Calculations with LDA in CP2K 2026.2 are used to find the biaxial strain in the (0001) plane at which the density of TiCu (WC type) equals 7.091 g/cm³ within 0.010 g/cm³. The available settings are -2.4, -1.6, -0.8 and 0 %. No other setting can be run.

At 0 %, the first calculation gives 6.934 g/cm³.

It is known that stretching a crystal usually lowers its density. Because the current value is too low, the next run used -1.6 % and obtained 7.089 g/cm³. This is within the tolerance. The search is complete after two runs.